The question: which of 12 point defects in crystals that contain thorium has a defect formation energy of 7.0 eV, within 0.2 eV? The defect formation energy is calculated with MACE-MPA-0 in MACE, for one candidate at a time. Earlier calculations give the outward shift of the neighbours of each candidate. They are listed below.

```
candidate   crystal structure                                                                               defect  mean outward shift of neighbours (Å)
ThLaPt4Si4               Cmmm                                           Si vacancy (site 2 of 2), cell of 29 atoms                                   0.0
ThHf2O6                 P-31m                                                          O vacancy, cell of 26 atoms                                   0.1
Th2AlH4                I4/mcm                                                         Al vacancy, cell of 41 atoms                                  -0.1
ThRhSi3                  I4mm                                                  Si-on-Rh antisite, cell of 25 atoms                                   0.1
ThZn4                  I4/mmm  Zn vacancy (5-fold site), −1.5% biaxial strain in the (001) plane, cell of 24 atoms                                  -0.2
Th2Co17                  R-3m                                           Co vacancy (site 3 of 4), cell of 37 atoms                                  -0.1
ThTc2Si2               I4/mmm         Si-on-Tc antisite, +1.6% biaxial strain in the (001) plane, cell of 25 atoms                                   0.1
ThSbSe                 P4/nmm                                                         Sb vacancy, cell of 23 atoms                                  -0.1
ThCoSi3                  I4mm                                                  Th-on-Co antisite, cell of 25 atoms                                   0.3
ThAl8Fe4               I4/mmm                                          Al vacancy (14-fold site), cell of 25 atoms                                   0.0
ThSc3As4                Pm-3m                                                         Sc vacancy, cell of 31 atoms                                   0.1
ThAu2                  P6/mmm                                                  Au-on-Th antisite, cell of 36 atoms                                   0.0
```

We use a rule from earlier results for point defects in crystals that contain thorium. A larger outward shift of the neighbours usually comes with a higher defect formation energy. This guides the choice. We begin with the Zn vacancy in ThZn4. It gives 0.8 eV. A larger outward shift of the neighbours should bring the value up. So we try the O vacancy in ThHf2O6, at 0.1 Å. The result is 6.9 eV. This crystal meets the target of 7.0 eV. The search is complete.